At which biaxial strain in the (0001) plane does the minimum direct gap of SiSnC2 (P3m1) equal 2.65 eV, within 0.01 eV? Calculations with GLLB-SC in GPAW settle it. The geometries were not relaxed in these runs. They had been relaxed with PBE before. Settings are fixed in advance. They are -1.5, -1, -0.5 and 0 %, and runs are possible at these only.

First run: at −1 %, the value is 2.60 eV.

The value is too low. With only one run, the right direction is unclear. The second run, at −1.5 %, gives 2.54 eV.

The last two runs suggest, on a straight line, a setting of about −0.58 %. The nearest available one is −0.5 %. At −0.5 %, the value is 2.65 eV.

That is close enough to 2.65 eV. No further runs are needed.

The following table gathers every run from the text. Each appears in the order it was made.

```
strain (%),minimum direct gap (eV)
-1,2.60
-1.5,2.54
-0.5,2.65
```